At which biaxial strain in the (0001) plane does the in-plane stress of BN (P6_3/mmc) come to 25.741 GPa, within 3.000 GPa? Calculations with vdW-DF-cx, performed in SIESTA 5.4.2, are used to answer this. Calculations are available only at the following settings: -2.4, -1.2, +1.2 and +2.4 %.

At -1.2 %, the initial run gives -14.915 GPa. At this stage the result is too low. It is known that more stretching needs more tensile stress. The search therefore moves to +1.2 %, where the value is 12.704 GPa.

Drawing a straight line through the two most recent results gives an estimate of about +2.3 %. At +2.4 %, the nearest setting available, the value is 24.220 GPa. This is within the tolerance of the target, and the search ends.